The question is this. At which biaxial strain in its plane does the film height of WS2 (single layer) reach 3.17 Å, within 0.01 Å? Calculations with PBE in CP2K will answer it. The choice of setting is limited. A run can be made at -1.5, 0, +1.5 and +3 % only.

The first setting is 0 %. It gives 3.14 Å. The value is too low, but one run gives no direction. A further run at +1.5 % is needed. It yields 3.11 Å.

The last two runs define a straight line. It meets the target at roughly -1.5 %. The closest setting available is -1.5 %, with a result of 3.17 Å. The result is close enough to 3.17 Å. The search is complete after three runs.